Finding the share of Al replaced by Ga that gives AlIn3N4 (P3m1) the wanted lattice parameter c

The goal is a lattice parameter c of 11.151 Å, within 0.003 Å, for AlIn3N4 (P3m1). The setting to adjust is the share of Al replaced by Ga, and each run uses LDA in CP2K. Runs can only be set up at the following settings: 0, 33.3, 66.7 and 100 %.

We start at 100 % and obtain 11.201 Å.

Since the starting setting was an extreme one and its result came out too high, the search can only move in one direction. Trying 33.3 % gives 11.165 Å.

A straight line through the last two runs reaches the target at about 7 %. The nearest available setting is 0 %, which gives 11.150 Å.

The target of 11.151 Å is now met within the tolerance, and the search is complete.